Screening crystals of space group I4/mmm for a target transverse speed of sound

Among 10 crystals of space group I4/mmm, a crystal is sought whose transverse speed of sound lies within 0.070 km/s of 3.541 km/s. The transverse speed of sound is obtained candidate by candidate from PET-OMAD-S calculations in UPET.

The table below gives the known mean atomic mass for every candidate.

| candidate | mean atomic mass (u) |
|---|---|
| Hf2TaC3 | 96 |
| V4W3 | 108 |
| BaCu2Se2 | 84 |
| W2Ge | 147 |
| Ca4CCl4 | 35 |
| Ba2HfSe4 | 110 |
| AgTe2Se | 111 |
| Ga3InN4 | 48 |
| Ca2ZnH6 | 17 |
| Ca4Sb2O | 60 |

For crystals of space group I4/mmm, a higher mean atomic mass has mostly been accompanied by a lower transverse speed of sound in earlier results. This relation is used to direct the search.

The search started from W2Ge, for which the calculated transverse speed of sound is 2.272 km/s.

The last result is too low, so a crystal with a lower mean atomic mass was taken next: BaCu2Se2, with a mean atomic mass of 84 u. It gave 1.870 km/s.

The outcome for BaCu2Se2 departs from the rule of thumb, as it moved away from the target. This shows that mean atomic mass alone does not decide the matter. The search goes on. Because the result is too low, a candidate with a lower mean atomic mass followed, namely Ca2ZnH6 with 17 u. The calculated value is 3.477 km/s.

The result matches the target of 3.541 km/s, so this is the crystal that was looked for.